At which biaxial strain in the (010) plane does the minimum direct gap of Zn3HgS4 (Pm) reach 1.09 eV, within 0.02 eV? This section answers the question with PBEsol calculations in the unnamed code. Keep in mind that the settings are fixed in advance. Only 0, +1, +2 and +3 % can be used.

As a starting point, we take +3 %. The result is 0.78 eV.

The first run used a setting at one end of the range, and its value came out too low. Only settings on one side remain, so the next run uses +2 %. It gives 0.89 eV.

If we draw a straight line through the last two results, it meets the target at roughly +0.2 %. We use the closest setting, 0 %, and obtain 1.09 eV.

Since this is close enough to 1.09 eV, the search is complete.